12 crystals that contain niobium are candidates. Goal: longitudinal speed of sound 4.453 km/s within 0.200 km/s. The longitudinal speed of sound of each is computed in turn with PET-OMAD-S in UPET.

Mean nearest-neighbour distance from earlier calculations, by candidate:

```
candidate	structure	mean nearest-neighbour distance (Å)
TiNbCN	I-4m2	2.13
NbAg3TeS3	R3m	2.43
TaNbW2S8	Pm	2.39
Ti4Ta2NbMoC8	Pm	2.17
Ta3Nb	P4/mmm	2.84
HfTaNbC3	Imm2	2.23
TaNbP2	P4/mmm	2.51
NbIr3	Cu3Au type	2.75
Nb3V2CN4	Immm	2.11
NbReSi4	C2/m	2.62
Zr5Nb2N7	C2/m	2.22
NbMo2CN2	P-6m2	2.18
```

Among crystals that contain niobium, a larger mean nearest-neighbour distance mostly goes with a lower longitudinal speed of sound, according to earlier results. The search uses this. Starting with Zr5Nb2N7, the calculation gives 7.406 km/s. A candidate with a larger mean nearest-neighbour distance should bring the value down. The next one is NbReSi4, whose mean nearest-neighbour distance is 2.62 Å, and it gives 6.950 km/s. Above target. Ta3Nb, whose mean nearest-neighbour distance is larger at 2.84 Å, gives 3.639 km/s. By a linear estimate from the last two results, the target lies at about 2.79 Å in mean nearest-neighbour distance. Next is NbIr3 (2.75 Å): 5.428 km/s. Outcome: no match. Expected mean nearest-neighbour distance: 2.75 Å to 2.84 Å, based on results to date and the rule guiding the search. Untried candidates in this interval: none. Closest: Ta3Nb, at 3.639 km/s. Total: four runs.